**Tuning the volume per atom of Ga2AsP (Cm) by biaxial strain in the (100) plane**

At which biaxial strain in the (100) plane does the volume per atom of Ga2AsP (Cm) reach 20.811 Å³, within 0.040 Å³? We answer this with LDA calculations in SIESTA. The calculations can be set up for the following settings and no others: -3, -2, -1 and 0 %.

Starting at 0 % gives 21.139 Å³.

So far the result is too high. We know that stretching a crystal usually gives it more volume. This points to −1 % as the next setting, which gives 20.836 Å³.

This falls within the tolerance. The search is complete after two runs.